Finding the biaxial strain in the (0001) plane that gives Cr3Co3Ir2 (P-6m2) the wanted density

The task is to find out at which biaxial strain in the (0001) plane the density of Cr3Co3Ir2 (P-6m2) equals 12.69 g/cm³, within 0.02 g/cm³, using calculations with PET-MAD-S 1.6 in UPET. We can only run the calculations at the following settings: -0.8, 0, +0.8 and +1.6 %. Values in between are not available.

The first run, at 0 %, gives 12.84 g/cm³. So far the value is too high. Here some physics helps: stretching a crystal usually lowers its density. Following that, we try +1.6 % and get 12.58 g/cm³.

The linear estimate from the last two runs is about +0.92 %. The closest setting we can use is +0.8 %, which gives 12.70 g/cm³. Good, that lies within the tolerance of the target value. The search ends here.

Here are all the runs from this walkthrough, shown in the order we ran them.

| strain (%) | density (g/cm³) |
|---|---|
| 0 | 12.84 |
| 1.6 | 12.58 |
| 0.8 | 12.70 |